This search covers 10 crystals of three elements. The target is an effective electron mass of 0.545 mₑ, within 0.020 mₑ. vdW-DF-cx calculations in VASP are run for one candidate at a time. The crystal structures were relaxed beforehand with r2SCAN.

Earlier calculations provide one band gap per candidate. The table lists these values.

```
candidate,band gap (eV)
ZnBeS2 (I-42d),3.107
Zn4HgTe5 (I-4),0.695
Mg4HgTe5 (I-4),1.652
Y2CdS4 (spinel),1.057
AlGa5As6 (Cm),0.565
WTeO6 (P4mm),0.784
MgZnF4 (I4_1md),4.770
Zn2TeSe (I-42d),1.094
MgZn3F8 (Immm),4.148
Mg3ZnF8 (Immm),5.649
```

Among crystals of three elements, a larger band gap mostly goes with a larger effective electron mass. The search uses this rule to choose the next candidate.

First, WTeO6 is calculated. The result is 0.306 mₑ. Too low, so we move to a larger band gap. The candidate is ZnBeS2, at 3.107 eV. The calculation yields 0.396 mₑ. This is too low. A crystal with a larger band gap is next: MgZn3F8, with 4.148 eV. It gives 0.470 mₑ. The target is estimated at a band gap of about 5.203 eV by a straight line through the last two points, and MgZnF4, with 4.770 eV, is the closest remaining choice. It gives 0.502 mₑ. A straight line through the last two results puts the target at a band gap of about 5.606 eV. Of the crystals left, Mg3ZnF8 comes nearest with 5.649 eV, and it gives 0.541 mₑ. This is the crystal that was looked for. No further candidates need to be checked.